So we have 11 crystals of space group Immm to pick from. Target formation energy: -2.185 eV/atom, tolerance 0.060 eV/atom. Calculations are PET-OMat-S+D3(BJ) in UPET, one crystal at a time. Each candidate has a known mean nearest-neighbour distance from earlier calculations. They are listed below.

```
candidate  mean nearest-neighbour distance (Å)
NbI2Cl2                                 2.5381
Cs3BrCl2                                3.4940
K3Na2Cl5                                2.9036
Sc3In2N5                                2.2503
TaI2Cl2                                 2.5257
Sc3Al2N5                                2.1010
Al2InN3                                 2.0410
GaIn2N3                                 2.2154
Sc4InN5                                 2.2268
Sc2GaN3                                 2.1727
Al2GaN3                                 2.0256
```

For crystals of space group Immm, a larger mean nearest-neighbour distance mostly goes with a lower formation energy. That is what earlier results show. So it guides our choice. First candidate: TaI2Cl2. Result: -1.213 eV/atom. That's above the target. We go for a larger mean nearest-neighbour distance: K3Na2Cl5, with 2.9036 Å. Result: -2.146 eV/atom. This crystal fits. The search ends here.